Calculations with LDA in the unnamed plane-wave code are made, one candidate after another, to find which of 10 films that contain tin reaches a surface energy of 1.26 J/m² within 0.04 J/m².

Listed below is the mean nearest-neighbour distance of each candidate, as found in earlier calculations.

| candidate | crystal structure | film | mean nearest-neighbour distance (Å) |
|---|---|---|---|
| CdSnTe2(11-20) | R-3m | 6.5 Å | 2.8823 |
| Sr2HfSnO6(100) | I4/m | 8.5 Å | 2.0848 |
| SnSiO4(010) | Cmmm | 6.4 Å | 1.8312 |
| MgSnTeS(11-20) | R3m | 18.3 Å | 2.6557 |
| Si3GeSnC3(11-20) | P3m1 | 8.3 Å | 1.9340 |
| BaGe2Sn(001) | Cmcm | 5.2 Å | 2.8255 |
| MgSnN2(11-20) | R3m | 5.1 Å | 1.9767 |
| MoSn2(0001) | P6_222 | 12.3 Å | 2.7541 |
| Cu2SnS3(010) | Cc | 16.9 Å | 2.2554 |
| Ni3Sn2Sb2(001) | C2/m | 5.0 Å | 2.5338 |

Earlier results for films that contain tin show that those with a larger mean nearest-neighbour distance mostly have a lower surface energy. This guides the choice of candidates. Cu2SnS3(010) is calculated first and gives 0.63 J/m². Being too low, this result points to a crystal with a smaller mean nearest-neighbour distance. The choice falls on SnSiO4(010) (1.8312 Å), which yields 1.28 J/m². This value agrees with the target of 1.26 J/m² within the tolerance, so this crystal is the one sought.